# Picking a crystal from crystals of space group R-3m that contain chlorine by its maximum zone-centre phonon frequency without LO shift

The task is to pick out, among 10 crystals of space group R-3m that contain chlorine, one with a maximum zone-centre phonon frequency without LO shift of 229.8 cm⁻¹, within 9.0 cm⁻¹. Each candidate is calculated in turn with PBE in VASP 6.6.1.

What earlier calculations tell us about the mean nearest-neighbour distance of the candidates is summarised in this table.

| candidate | mean nearest-neighbour distance (Å) |
|---|---|
| KNaCl2 | 2.966 |
| Li2BrCl | 2.644 |
| Na2BrCl | 2.904 |
| Li4BrCl3 | 2.608 |
| Sr2NCl | 2.763 |
| Na2HCl | 2.623 |
| K2BrCl | 3.248 |
| Na3Ag2Cl5 | 2.822 |
| Cd2AsCl | 2.842 |
| SnPbCl4 | 3.020 |

In earlier calculations on crystals of space group R-3m that contain chlorine, a larger mean nearest-neighbour distance has mostly been accompanied by a lower maximum zone-centre phonon frequency without LO shift, which gives the search a sensible direction.

1. The first candidate is Na2BrCl, and its maximum zone-centre phonon frequency without LO shift comes out at 195.9 cm⁻¹.
2. The value lies below the target. A smaller mean nearest-neighbour distance is needed, and Cd2AsCl, with 2.842 Å, gives 152.1 cm⁻¹.
3. The result for Cd2AsCl does not follow the rule of thumb and ends up further from the target. Clearly the mean nearest-neighbour distance is not everything, and the search proceeds. Being too low, the result points towards a smaller mean nearest-neighbour distance, so Sr2NCl is tried next. Its mean nearest-neighbour distance is 2.763 Å, and it yields 374.9 cm⁻¹.
4. Joining the last two results with a straight line points to a mean nearest-neighbour distance of about 2.814 Å. Among those still untried, Na3Ag2Cl5 (2.822 Å) is nearest, and its result is 232.4 cm⁻¹.

That falls inside the tolerance, so this is the crystal the search set out to find.